This search looked for the biaxial strain in the (010) plane that brought the band gap of Cd4SiGeO8 (P2/m) to 1.591 eV, with a tolerance of 0.020 eV, using MGGAC in VASP. The crystal structures had been relaxed with HSE06 before these calculations. Calculations could be carried out only at 0, +0.8, +1.6 and +2.4 %.

A first calculation was made at 0 %. The result was 1.711 eV.

A value that was too high came from the first run, which had used the setting at the end of the range. The search therefore continued with +0.8 % on the only side left, and this run gave 1.595 eV. With 1.595 eV at +0.8 %, the target was met. In total, two runs were made.